The search described below seeks the biaxial strain in the (001) plane at which PtSi (Pnma) has a volume per atom of 15.3 Å³, within 0.1 Å³, with every run done with PET-OMAD-S in UPET 0.3.1. Runs are available at -1.5, 0, +1.5 and +3 % and at no other settings, which means the setting in question can only be one of these.

The initial run is made at 0 % and gives 14.9 Å³. It is known that stretching a crystal usually gives it more volume. With the current value too low, this pointed the search toward +3 %, and the run there gave 15.3 Å³. That is close enough to 15.3 Å³ to fall within the tolerance, and no further runs were needed.